We want the minimum direct gap of BaSn2PbO6 (Amm2) to be 1.825 eV, within 0.020 eV. The question is which biaxial strain in the (001) plane gives this. Calculations with MS2 in VASP answer it. Structure relaxation was done earlier, with PBE. Only the following settings can be computed: -1.6, -0.8, 0, +0.8 and +1.6 %.

The first run is at 0 %. It gives 1.782 eV. This is too low. One run does not show which way to go. So a second run is made at +0.8 %. It gives 1.668 eV.

We moved away from the target. We turn around and try -0.8 %. The result is 1.873 eV. Compare the neighbouring settings -0.8 % and 0 %. One result lies above 1.825 eV and one below. Neither is within the tolerance, so no setting fits. The nearer result belongs to 0 %: 1.782 eV. A straight line between them meets the target at about -0.38 %.